# On the formation energy of crystals that contain zinc and the search for a target value

A crystal with a formation energy of −0.80 eV/atom within 0.08 eV/atom is sought among 11 crystals that contain zinc. The calculations, performed one candidate at a time, employ LDA in GPAW.

The candidates and their known mean atomic mass are listed as follows.

<table>
<tr><th>candidate</th><th>mean atomic mass (u)</th></tr>
<tr><td>ZnSiAs2 (P3m1)</td><td>61</td></tr>
<tr><td>ZnBeCdTe3 (P3m1)</td><td>95</td></tr>
<tr><td>ZnCoO2 (P-6m2)</td><td>39</td></tr>
<tr><td>ZnCu2Ge (Heusler)</td><td>66</td></tr>
<tr><td>ZnSn2SeS2 (Cm)</td><td>74</td></tr>
<tr><td>Zn3CdS4 (Cm)</td><td>55</td></tr>
<tr><td>MgZn3O4 (Amm2)</td><td>36</td></tr>
<tr><td>ZnGaCuSe3 (Cm)</td><td>73</td></tr>
<tr><td>MgZnO2 (Cmmm)</td><td>30</td></tr>
<tr><td>YZnAgP2 (P3m1)</td><td>65</td></tr>
<tr><td>Zr4ZnPt (C2/m)</td><td>104</td></tr>
</table>

For crystals that contain zinc, prior data suggest that the mean atomic mass and the formation energy rise together: a higher mean atomic mass mostly coincides with a higher formation energy. This relation is used to guide the search. Calculation of the formation energy of ZnSn2SeS2, the first candidate, gives −0.55 eV/atom. With the result too high, YZnAgP2 is selected for its lower mean atomic mass (65 u). Its calculated value is −0.74 eV/atom. This crystal is therefore the one sought, and the search ends after two runs.